To identify the pressure giving a volume per atom of 10.76 Å³ (tolerance 0.02 Å³) for Zr2HfO6 (P-3m1), we performed PBE calculations in Quantum ESPRESSO 7.5 at several settings. Runs are available at 0, 2, 4 and 8 GPa and at no other settings.

Starting at 0 GPa, we obtain 11.11 Å³. The current value is too high. As pressure lowers the volume per atom, the appropriate next setting is 2 GPa, and this yields 11.02 Å³. The last two values, joined by a straight line, point to about 7.8 GPa. Since 8 GPa is the closest available setting, it was used next and gives 10.77 Å³. With the target of 10.76 Å³ now matched within the tolerance, the search ends after three runs.

The runs discussed in this section are tabulated below in order of execution.

```
pressure (GPa)  volume per atom (Å³)
0                              11.11
2                              11.02
8                              10.77
```